For PbTiO3 (P4mm), runs with PBEsol in VASP were used to locate the strain along [110] under uniaxial stress that gives a maximum zone-centre phonon frequency without LO shift of 696.5 cm⁻¹ ± 3.0 cm⁻¹. The search is restricted to the computed settings, namely -1.6, -0.8, 0, +0.8 and +1.6 %.

Starting at 0 %, the value obtained is 653.4 cm⁻¹. The value is lower than required. A second run, at +1.6 %, is needed to see which way it changes, and it gives 628.7 cm⁻¹. The direction of the last step was wrong, so -1.6 % is tried next, with a result of 694.5 cm⁻¹. With this result the target of 696.5 cm⁻¹ is met within the tolerance, and the search ends.